Sought here is the strain along [010] under uniaxial stress at which Ti3GeO8 (Pm) attains a mean nearest-neighbour distance of 1.8214 Å, within 0.0003 Å, as calculated with PET-OMAD-S in UPET. Calculations can only be run at -2, -1, 0, +1 and +2 %.

Starting at 0 %, the calculation yields 1.8188 Å.

It is known that stretching a crystal usually moves its atoms apart. As the current value is too low, the next setting is +1 %, and it gives 1.8206 Å.

The last step went the right way but not far enough, so the next run is at +2 %, further on. It gives 1.8214 Å.

That is close enough to 1.8214 Å, so the search stops after three runs.